**Dependence of the volume per atom of Se (R-3) on the pressure and search for a target value**

Calculations with HSE06+D3, performed in VASP 6.6.1, are used to find the pressure that brings the volume per atom of Se (R-3) to 25.2 Å³ within 0.4 Å³. The set of settings for which runs are possible is limited to 0, 2, 4, 6 and 8 GPa.

The initial run is performed at 0 GPa and gives 29.6 Å³. The last value was found to be too high. This points to the side of 2 GPa, because pressure lowers the volume per atom, and a value of 25.2 Å³ was obtained with that setting. The result therefore agrees with the target of 25.2 Å³ within the tolerance, so no further runs were made. In total, two runs were required.